I looked for a minimum optical phonon frequency of 150.70 cm⁻¹, within 4.00 cm⁻¹, among 12 crystals of space group C2 that contain germanium. Each candidate was calculated in turn, using PET-OMat-S in UPET. Below is what earlier calculations give for the bulk modulus of each candidate.

<table>
<tr><th>candidate</th><th>bulk modulus (GPa)</th></tr>
<tr><td>TiTaSi2Ge2</td><td>145</td></tr>
<tr><td>Hf2Si3Ge</td><td>127</td></tr>
<tr><td>Ge7SnPb6</td><td>37</td></tr>
<tr><td>Ti3NbSi4Ge4</td><td>133</td></tr>
<tr><td>ZrTi2NbSi6Ge2</td><td>132</td></tr>
<tr><td>ZrTi2TaSi6Ge2</td><td>135</td></tr>
<tr><td>K2Hg3Ge2Se8</td><td>14</td></tr>
<tr><td>Co4SiGe7</td><td>130</td></tr>
<tr><td>Zr2Ti2Si5Ge3</td><td>118</td></tr>
<tr><td>TiNbSi3Ge</td><td>147</td></tr>
<tr><td>ZrTi2VSi6Ge2</td><td>134</td></tr>
<tr><td>Zr4Si7Ge</td><td>117</td></tr>
</table>

Earlier results help here. For crystals of space group C2 that contain germanium, those with a higher bulk modulus mostly show a higher minimum optical phonon frequency. So the bulk modulus guides the search.

I started with ZrTi2TaSi6Ge2, which gave 128.47 cm⁻¹. Too low. Next was TiNbSi3Ge, with a higher bulk modulus of 147 GPa. The result was 149.67 cm⁻¹. That matches 150.70 cm⁻¹ within the tolerance. This is the one. It took two runs.